Target: a formation energy of -0.6279 eV/atom, within 0.0600 eV/atom. Candidates: 8 crystals that contain magnesium. Method: PBEsol in VASP 6.6.1, one crystal per run. Previous calculations provide the mean nearest-neighbour distance for every candidate:

| candidate | structure | mean nearest-neighbour distance (Å) |
|---|---|---|
| MgZn3Te4 | Pm | 2.65 |
| MgZn2Hg | Heusler | 2.84 |
| Mg6WTeO12 | R-3 | 1.95 |
| MgCdMo2O8 | P2 | 1.87 |
| MgCo4O8 | R3m | 1.85 |
| MgCo2O3 | Cmc2_1 | 1.90 |
| MgZn7O8 | P3m1 | 1.97 |
| Ca2Mg3CdSb4 | Cm | 2.92 |

Earlier results for crystals that contain magnesium show that those with a larger mean nearest-neighbour distance mostly have a higher formation energy. We use this to guide the choice of the next candidate. The first candidate is Mg6WTeO12, and its formation energy comes out at -2.4295 eV/atom. That is below the target, so the next candidate should have a larger mean nearest-neighbour distance: Ca2Mg3CdSb4, whose mean nearest-neighbour distance is 2.92 Å. It gives -0.6564 eV/atom. This crystal falls within the tolerance of the target, so the search ends with it.